The aim is to find the share of Na replaced by Li at which the mean nearest-neighbour distance of Na6CdBr8 (Fm-3m) reaches 2.8755 Å within 0.0070 Å. Each run uses PBEsol in the unnamed code. Only the settings 0, 33.3, 50, 83.3 and 100 % are available for calculation.

The search starts at 33.3 %, which gives 2.8353 Å. The result is below the target. A second run at 83.3 % is needed to find the direction. It gives 2.7311 Å. From a straight line through the last two results, the target lies at about 14 %. The next run is at 0 % and gives 2.8745 Å. The target is met within the tolerance. The search ends with this run.